Which of 9 crystals of space group R3m gives a Debye temperature of 416 K? We accept results within 8 K. Calculations use PBE in the unnamed plane-wave code, one candidate at a time.

Each candidate comes with a known mean atomic mass, shown here.

| candidate | mean atomic mass (u) |
|---|---|
| MgGa2O4 | 33 |
| ZnInTlO4 | 64 |
| CaSiGe | 47 |
| ZnGaTlO4 | 58 |
| ZnCdSe2 | 84 |
| Zn2TeSe | 84 |
| Zn3Cd2Te3Se2 | 96 |
| ZnAlTlO4 | 52 |
| MgZn2Cd2S5 | 54 |

Among crystals of space group R3m, a higher mean atomic mass mostly goes with a lower Debye temperature. This comes from earlier results. It helps us pick the next candidate.

1. We start with ZnInTlO4. The result is 298 K.
2. The value falls short. ZnAlTlO4 has a lower mean atomic mass, namely 52 u. We calculate it and get 389 K.
3. A straight line through the last two points hits the target near a mean atomic mass of 48 u. The best remaining match is CaSiGe, at 47 u. Its result is 411 K.

The result is close enough to the target. So this crystal is the one we wanted.